# The biaxial strain in the (0001) plane at which Al3InAsN3 (P3m1) attains a given mean nearest-neighbour distance

The question is at which biaxial strain in the (0001) plane the mean nearest-neighbour distance of Al3InAsN3 (P3m1) reaches 2.0080 Å, within 0.0007 Å. Calculations with PBEsol in VASP answer it. Runs could be performed at 0, +1, +2 and +3 % and at no other settings.

The initial run at +3 % yields 2.0131 Å. Since stretching a crystal usually moves its atoms apart and the present value is too high, +1 % is the natural next setting. It yields 2.0032 Å. A straight line through the last two runs reaches the target at about +2.0 %. The nearest available setting, +2 %, gives 2.0082 Å. With this value inside the tolerance, no further runs are needed.